**Steering PdTe2 (CdI2 type) towards a target Fermi velocity through the strain along [11-20] under uniaxial stress**

At what strain along [11-20] under uniaxial stress does the Fermi velocity of PdTe2 (CdI2 type) reach 6.934 ×10⁵ m/s, to within 0.010 ×10⁵ m/s? Calculations with LDA in FLEUR answer the question. The crystal structures had already been relaxed with PBEsol before these calculations were made. Any answer has to come from a short list, since runs are available at -4.5, -3, -1.5 and 0 % and nowhere in between.

At 0 %, the starting point, the result is 6.641 ×10⁵ m/s. The search began at an extreme setting, and the result came out too low. That leaves settings on one side only. Trying -3 % next gives 6.794 ×10⁵ m/s. If the last two results are joined by a straight line, the target lies at about -5.7 %. The nearest setting available, -4.5 %, gives 6.930 ×10⁵ m/s. This falls within the tolerance of the target, and the search ends after three runs.